## How to find the biaxial strain in the (010) plane that gives La2AlSi (Amm2) a wanted density

At which biaxial strain in the (010) plane does the density of La2AlSi (Amm2) reach 5.25 g/cm³, within 0.01 g/cm³? We answer this with calculations using PET-OMat-S in UPET 0.3.1. Runs are available at -4.5, -3, -1.5 and 0 % and at no other settings.

Starting at 0 %, the calculation returns 5.06 g/cm³. A value that is too low can be corrected with some basic physics: stretching a crystal usually lowers its density. So we move to -1.5 %. This gives 5.15 g/cm³. From a linear estimate through the last two runs we get about -3.2 %, so we run at the nearest available setting, -3 %. It gives 5.24 g/cm³. We are now close enough to the target of 5.25 g/cm³, and the search is complete after three runs.